The question addressed here is which strain along [0001] under uniaxial stress yields a mean nearest-neighbour distance of 1.974 Å for ScAlIn2O6 (R3), within 0.001 Å. It is answered by PBEsol calculations in VASP. The set of settings for which runs are possible is limited to -4.5, -3, -1.5 and 0 %.

The initial run is performed at 0 % and gives 1.985 Å. Because stretching a crystal usually moves its atoms apart, and the current value is too high, the search was moved to −3 %. There, 1.977 Å was obtained. The last two runs define a straight line that meets the target near −4.1 %. The closest setting that can be used is −4.5 %, which gives 1.974 Å. Since the deviation from 1.974 Å is within the tolerance, this setting was accepted and the search was terminated after three runs.

A complete list of the runs, arranged in the sequence in which they were carried out, is given in the table below.

| strain (%) | mean nearest-neighbour distance (Å) |
|---|---|
| 0 | 1.985 |
| −3 | 1.977 |
| −4.5 | 1.974 |